Setting the density of AlWN2 (P3m1) through the biaxial strain in the (0001) plane

We want to know at which biaxial strain in the (0001) plane the density of AlWN2 (P3m1) comes to 8.670 g/cm³, give or take 0.020 g/cm³. The calculations were done with PET-OMAD-S in UPET. Keep in mind that we can run it at -1.2, 0, +1.2 and +2.4 %, and at no other setting.

Starting at 0 %, the result was 8.994 g/cm³. Up to now the value is too high. It is known that stretching a crystal usually lowers its density. Following that, the search moves on to +2.4 %, where the result is 8.678 g/cm³. That meets the target within the tolerance, so there was no need to go further. In all, the search used two runs.